### The share of In replaced by Ga at which AlIn3P4 (Amm2) attains a given lattice parameter a

A search was made for the share of In replaced by Ga at which the lattice parameter a of AlIn3P4 (Amm2) equals 4.01 Å to within 0.01 Å, using PBEsol as implemented in VASP. Calculations are available only at 0, 33.3, 66.7 and 100 %, so the search is confined to these settings.

At 100 %, the initial run yields 3.85 Å. With the first run placed at one end of the range of settings and its result too low, the remaining candidates all lay on one side, and the following run, at 66.7 %, gave 3.92 Å. Drawing a straight line through the last two points suggests a setting of about 24 %. The calculation at 33.3 %, the nearest possible value, gives 4.00 Å. That result falls within the tolerance, which brought the search to an end.